**Finding the thickness of a film with (11-20) faces at which InAgO2 (R-3m) reaches a set minimum direct gap**

For InAgO2 (R-3m), the thickness of a film with (11-20) faces is sought that brings the minimum direct gap to 0.460 eV, within 0.008 eV, using PBEsol calculations in Quantum ESPRESSO. Calculations are available only at 4.9, 6.6, 8.2 and 9.9 Å.

Run one, at 9.9 Å: 0.441 eV. An extreme setting was tried first and returned a value below the target. The search continues on the one side left, with 8.2 Å, which gives 0.462 eV. This matches the target within the tolerance. The search ends here, after two runs.